**Finding the biaxial strain in the (100) plane at which ScInCu2S4 (I-4) reaches a chosen mean nearest-neighbour distance**

Using SIESTA with PBEsol, several runs were made to find the biaxial strain in the (100) plane at which ScInCu2S4 (I-4) has a mean nearest-neighbour distance of 2.3435 Å, allowing a difference of 0.0004 Å. No settings other than -0.75, 0, +0.75 and +1.5 % can be used in the calculations.

At 0 %, the first calculation gives 2.3414 Å.

At this stage the value is too low. Since stretching a crystal usually moves its atoms apart, the search moved to +0.75 %, and the calculation there gave 2.3438 Å. Since this lies within the tolerance, no further runs are needed.